To find which of 13 crystals that contain tellurium reaches a bulk modulus of 33.8 GPa to within 0.5 GPa, candidates were calculated in turn using RPBE as implemented in SIESTA.

For each candidate, the volume per atom had already been calculated. These values are as follows.

| candidate | structure | volume per atom (Å³) |
|---|---|---|
| MgTe | zinc blende | 35.879 |
| Cs6TeSF2 | Fm-3m | 41.937 |
| Hg2TeSe | P-4m2 | 33.823 |
| CdTe | zinc blende | 38.534 |
| CdTe | wurtzite | 37.338 |
| ZnHgTeSe | R3m | 31.858 |
| Hg4Te3Se | P-43m | 35.303 |
| MgHgTeSe | R3m | 33.857 |
| Mg2TeS | R3m | 29.845 |
| CdHgTeSe | R3m | 35.000 |
| Hg4TeS3 | P-4m2 | 29.232 |
| CdPb2Te3 | P-3m1 | 34.655 |
| ZnCd2Te2S | P3m1 | 32.240 |

For crystals that contain tellurium, earlier calculations indicate that the bulk modulus is mostly lower where the volume per atom is larger. The search made use of this. A calculation for CdHgTeSe, the first candidate, yields 36.3 GPa. The value being too high, the search turns to MgTe, which has a larger volume per atom (35.879 Å³). Its calculated value is 33.8 GPa. Its result meets the target of 33.8 GPa within the tolerance, which identifies it as the crystal sought.